We ask at which strain along [010] under uniaxial stress the uniaxial stress of SrZrO3 (Pnma) reaches -1.774 GPa within 0.400 GPa, and answer this with PBEsol calculations in Quantum ESPRESSO. We compute this quantity only at -1.5, -0.75, +0.75 and +1.5 %.

The search begins at -1.5 %, which yields -3.727 GPa. So far the value is too low. The known trend that more stretching needs more tensile stress points toward -0.75 %, and the run there produces -1.820 GPa. This run satisfies the tolerance and completes the search.